Tuning the density of Ga3Co2Ir (P4/mmm) through the pressure

The aim is to find the pressure at which the density of Ga3Co2Ir (P4/mmm) equals 11.67 g/cm³ to within 0.03 g/cm³. I use PET-OMat-S calculations carried out with UPET. The settings available to me were 0, 3, 6 and 9 GPa, and I have no results in between.

The initial run at 3 GPa gives a value of 11.43 g/cm³. At this point my result was too low. It is known that pressure raises the density, so the next setting I chose was 9 GPa, and it yielded 11.76 g/cm³. Following a straight line through the last two runs, the target should lie near 7.4 GPa. The nearest available setting, 6 GPa, gives 11.60 g/cm³. I could not find a setting that reaches 11.67 g/cm³ within the tolerance. The neighbouring settings 6 GPa and 9 GPa bracket the target, yet both miss it. I report 6 GPa as the closest, at 11.60 g/cm³, and a straight line between the two results crosses the target at roughly 7.3 GPa.